Finding the right biaxial strain in the (0001) plane for the in-plane stress of MoSe2 (P6_3/mmc)

To find the biaxial strain in the (0001) plane at which MoSe2 (P6_3/mmc) has an in-plane stress of 3.26 GPa (within 0.30 GPa), I did a series of r2SCAN+D3(BJ) runs with the unnamed plane-wave code. The set-up only allows runs at -1.5, -0.75, +0.75 and +1.5 %, so I can't check any intermediate values.

At -1.5 %, the starting point, the result was -3.57 GPa. Because more stretching needs more tensile stress, a value that is too low tells you which side of the range to search. I therefore went to +0.75 % and got 1.67 GPa. Going by a straight line through the two most recent runs, the target should lie near +1.43 %. I used the nearest available setting, +1.5 %, which gave 3.24 GPa. That falls within the tolerance, so no further runs were needed.

In case it's useful, here is the full set of runs, in the order they were done.

```
strain (%)	in-plane stress (GPa)
-1.5	-3.57
0.75	1.67
1.5	3.24
```